ZnBeTeSe (R3m): biaxial strain in the (0001) plane required for a given volume per atom

The biaxial strain in the (0001) plane is sought at which ZnBeTeSe (R3m) has a volume per atom of 21.197 Å³ (tolerance 0.050 Å³). Runs are done with PBEsol in ABINIT. The available settings are limited to -3, -2, -1 and 0 %, and no runs are possible in between.

At -2 %, the first calculation yields 21.542 Å³.

The result so far is too high, and stretching a crystal usually gives it more volume. On that basis the search continues with -3 %, which returns 21.216 Å³. That meets the target of 21.197 Å³ within the set tolerance, so no further runs are needed.